## Determination of the biaxial strain in the (001) plane yielding a specified in-plane stress for AlGa4AsP4 (Imm2)

Calculations with PET-OMat-S in UPET 0.3.1 were used to find the biaxial strain in the (001) plane at which AlGa4AsP4 (Imm2) attains an in-plane stress of 1.414 GPa, within 0.200 GPa. Runs are restricted to the settings -1.6, -0.8, +0.8 and +1.6 %.

The calculation at -0.8 %, the first of the series, gave -1.023 GPa. Because more stretching needs more tensile stress, a value that is too low indicates on which side the next setting should lie. Accordingly, +0.8 % was tried, with a result of 0.958 GPa. Since the last step approached the target without reaching it, the setting was moved further, to +1.6 %, yielding 1.858 GPa. No setting was found to meet the target. Results for +0.8 % and +1.6 %, which are adjacent among the available settings, enclose 1.414 GPa, yet both lie outside the tolerance. Linear interpolation places the target near +1.21 %. The closest result, 1.858 GPa, was obtained for +1.6 %.